The question here is which of 9 crystals of 5 elements has a formation energy of -2.457 eV/atom, within 0.100 eV/atom. The formation energy is calculated one candidate at a time with PBE in VASP.

The table below lists the mean nearest-neighbour distance of each candidate, taken from earlier calculations.

```
candidate       structure  mean nearest-neighbour distance (Å)
Ba2Zr2TiPbO9         P3m1                                 2.17
TaW2MoCN3            P3m1                                 2.18
Sc2Ta2AlGa3Si4         C2                                 2.68
YMn6SiGe2Sn3        P-6m2                                 2.62
Zn3AlGa2Tl3O12         Cm                                 2.00
BaHfSnPbO6            I-4                                 2.22
Cu2AuAsSe2S2         Cmm2                                 2.36
Ga2In6SbAsP6           Cm                                 2.52
KLaMgWO6            F-43m                                 2.12
```

The choice of candidates was guided by a trend seen in earlier results for crystals of 5 elements: those with a larger mean nearest-neighbour distance mostly have a higher formation energy.

Starting with KLaMgWO6, the formation energy comes out as -2.615 eV/atom.

This is too low, so the next candidate has a larger mean nearest-neighbour distance: Ba2Zr2TiPbO9, with 2.17 Å. It gives -2.976 eV/atom.

The result for Ba2Zr2TiPbO9 does not follow the rule of thumb and lies further from the target. This means that other things besides the mean nearest-neighbour distance play a part, and the search goes on. Since the result is below the target, a crystal with a larger mean nearest-neighbour distance is chosen next. This is BaHfSnPbO6, whose mean nearest-neighbour distance is 2.22 Å, and it gives -2.391 eV/atom.

This result is close enough to the target of -2.457 eV/atom, so the search ends with this crystal after three runs.